## BaTiO3 (I4/m): finding the right biaxial strain in the (001) plane for a target strain normal to the plane

At which biaxial strain in the (001) plane does the strain normal to the plane of BaTiO3 (I4/m) come to 0.7 %, give or take 0.1 %? We answer this with PBE runs in VASP. The available settings are limited to -2, -1, +1 and +2 %, and the answer must be sought among these.

Starting point +2 %, result -1.4 %.
With the value too low and knowing that a crystal that is stretched in a plane usually gets thinner across it, we step over to +1 %. That run gives -0.7 %.
A straight line through the last two runs hits the target at about -1.0 %. The nearest available setting is -1 %, which gives 0.7 %.
That is within the tolerance, so the search stops here after three runs.